Among 14 crystals that contain ruthenium, I looked for one with an elastic constant C33 of 311.6 GPa within 10.0 GPa, calculating the elastic constant C33 with PET-MAD-S 1.6 in UPET for one candidate at a time.

From earlier calculations, I compiled the volume per atom of all candidates, as listed below.

| candidate | structure | volume per atom (Å³) |
|---|---|---|
| Pt4Ru | I4/mmm | 14.941 |
| Hf3Ru2 | P6_3/m | 19.473 |
| TiTaRu2 | P4/mmm | 15.255 |
| Ru4SiGe3 | R3 | 14.104 |
| Ru4SiSn3 | R3 | 16.275 |
| ThLaRu6B4 | P6/mmm | 13.551 |
| RuWN | P4/nmm | 11.482 |
| CdRuP2 | R3m | 20.642 |
| Hf4RuN5 | I4/mmm | 11.359 |
| TiGaAgRu | I-4m2 | 15.062 |
| TaNbRu2 | P4/mmm | 15.912 |
| Ru11W | R32 | 13.704 |
| TiRu2 | I4_1/amd | 14.325 |
| RuO2 | rutile | 10.400 |

The choice of candidates was guided by earlier results for crystals that contain ruthenium, in which a larger volume per atom was mostly accompanied by a lower elastic constant C33. The search opened with Hf4RuN5, which yielded 467.7 GPa. That is too high. Moving to a larger volume per atom, I calculated Pt4Ru, whose volume per atom is 14.941 Å³, and found 313.3 GPa. This crystal is therefore the one I was looking for.